### Finding a crystal with a chosen density among crystals of two elements

Here 14 crystals of two elements are checked one at a time for a density of 18.4 g/cm³, to within 0.6 g/cm³, using PBEsol in the unnamed plane-wave code. The mean atomic mass of every candidate is already known and listed below.

```json
[
  {"candidate": "NiCu", "structure": "CsCl type", "mean atomic mass (u)": 61},
  {"candidate": "CuPt2", "structure": "I4/mmm", "mean atomic mass (u)": 151},
  {"candidate": "Al7Ag", "structure": "Cmmm", "mean atomic mass (u)": 37},
  {"candidate": "CuPt3", "structure": "P-6m2", "mean atomic mass (u)": 162},
  {"candidate": "AlCu8", "structure": "I4/mmm", "mean atomic mass (u)": 59},
  {"candidate": "ZrW2", "structure": "cubic Laves", "mean atomic mass (u)": 153},
  {"candidate": "LaSb", "structure": "rock salt", "mean atomic mass (u)": 130},
  {"candidate": "Sn2O", "structure": "CdI2 type", "mean atomic mass (u)": 84},
  {"candidate": "Ga3Ag2", "structure": "P-3m1", "mean atomic mass (u)": 85},
  {"candidate": "RuO2", "structure": "fluorite", "mean atomic mass (u)": 44},
  {"candidate": "WSe3", "structure": "P4/ncc", "mean atomic mass (u)": 105},
  {"candidate": "MnB", "structure": "Pnma", "mean atomic mass (u)": 33},
  {"candidate": "CaO2", "structure": "I4_1/amd", "mean atomic mass (u)": 24},
  {"candidate": "W4C3", "structure": "Cmmm", "mean atomic mass (u)": 110}
]
```

In earlier results for crystals of two elements, the density was mostly higher where the mean atomic mass was higher. This helps decide which candidate to try.

The first candidate is Sn2O. Its density comes out at 7.4 g/cm³. The value falls short, so we pick CuPt3, with a higher mean atomic mass of 162 u. Its result is 18.8 g/cm³. This is the one. No further candidates are needed.